A survey of crystals of space group P-4m2 for a chosen effective electron mass

We search among 8 crystals of space group P-4m2 for one whose effective electron mass equals 0.880 mₑ to within 0.020 mₑ. Each candidate is calculated in turn, using rev-vdW-DF2 in CP2K 2026.2.

Earlier calculations give the minimum direct gap of each candidate, and these values are listed in the table below.

| candidate | minimum direct gap (eV) |
|---|---|
| ZrTi3O8 | 2.16 |
| CdPbS2 | 1.27 |
| Al2Ga2SbAs3 | 0.50 |
| LiInTe2 | 0.73 |
| ZrHfO4 | 4.34 |
| Zn2TeS | 0.71 |
| Cd2SeS | 0.57 |
| CdZnS2 | 1.21 |

The choice of candidates is guided by what earlier results show for crystals of space group P-4m2, namely that those with a larger minimum direct gap mostly have a larger effective electron mass. The first candidate is Zn2TeS, and its effective electron mass comes out as 0.096 mₑ. Since the value lies below the target, we turn to a crystal with a larger minimum direct gap, namely ZrTi3O8 with 2.16 eV, and obtain 0.647 mₑ. Because the last value is too low, the next candidate should have a larger minimum direct gap. ZrHfO4, at 4.34 eV, is chosen and yields 0.878 mₑ. This crystal is therefore the one the search was looking for.